The target is a volume per atom of 30.877 Å³ for In4BiSbP2 (Pmm2), within 0.006 Å³. The setting to vary is strain along [100] under uniaxial stress. Each run uses MACE-MPA-0+D3(BJ) in MACE. The settings at which a calculation may be performed are restricted to -1.5, -1, -0.5 and 0 %.

The search begins at −0.5 %. There the value is 30.921 Å³.

So far the result was too high. It is known that stretching a crystal usually gives it more volume. That pointed to −1.5 % as the next setting. The run gave 30.838 Å³.

A linear estimate puts the target near −1.03 %. The nearest setting available is −1 %. There the result is 30.880 Å³.

The target is met within the tolerance. That ends the search after three runs.